**Finding the pressure that gives HC4NCl (P-1) a target volume per atom**

Goal of this workflow: a volume per atom of 10.62 Å³ (within 0.10 Å³) for HC4NCl (P-1), reached by adjusting the pressure. Each run is an r2SCAN+D3(BJ)-ATM calculation in the unnamed plane-wave code. The settings available for a run are 0, 2, 4 and 6 GPa, and nothing in between.

Running at 0 GPa first, we obtain 12.68 Å³.

The result so far is too high. Since pressure lowers the volume per atom, the next run moves to 2 GPa, which gives 11.27 Å³.

The direction is right and the step was too short. Going on to 6 GPa, we get 10.11 Å³.

Going by a straight line through the two latest results, the target should be at roughly 4.2 GPa. So we take 4 GPa, the nearest available, and obtain 10.58 Å³.

Since the value is within the tolerance, the workflow stops at this point.